Let us ask at what pressure the lattice parameter a of AlP (zinc blende) equals 5.390 Å, allowing a tolerance of 0.007 Å. The answer comes from calculations with rSCAN, made in VASP 6.6.1. Calculations are available only at the following settings: 0, 2, 4, 6 and 8 GPa.

At 0 GPa, the starting point, the result is 5.468 Å.

The value so far is too high. Since pressure usually shortens the lattice parameters, the next setting lies on the side that corrects this, and it is 2 GPa. It gives 5.429 Å.

The last two runs, joined by a straight line, point to roughly 4.0 GPa. At 4 GPa, the nearest available setting, the result is 5.394 Å.

This is close enough to the target, and no further run is needed.